**Identifying, among crystals of space group R-3m, a crystal with the required Debye temperature**

Calculations with the unnamed plane-wave code, using PBEsol, are performed candidate by candidate in order to find which of 10 crystals of space group R-3m has a Debye temperature of 700 K, within 20 K.

Earlier calculations give the volume per atom of each candidate, as listed in the table below.

| candidate | volume per atom (Å³) |
|---|---|
| TaVC2 | 9.89 |
| MgSn2Bi2 | 29.29 |
| InCu2N | 13.24 |
| Sc2GaIn2N5 | 11.35 |
| YSc2Al2N5 | 10.63 |
| Ga4C3 | 12.25 |
| Ti3Co4Ag | 12.61 |
| NaSbSe2 | 25.33 |
| SnPb6Se7 | 28.09 |
| YHf2B6 | 10.36 |

Earlier results for crystals of space group R-3m show that those with a larger volume per atom mostly have a lower Debye temperature, and this guides the choice of candidate.

1. First in line is Ga4C3, with a calculated Debye temperature of 585 K.
2. The next candidate, TaVC2, has a smaller volume per atom, namely 9.89 Å³, since the last result was too low. Its value is 712 K.

The result agrees with the target of 700 K to within the tolerance, so this crystal is the one required.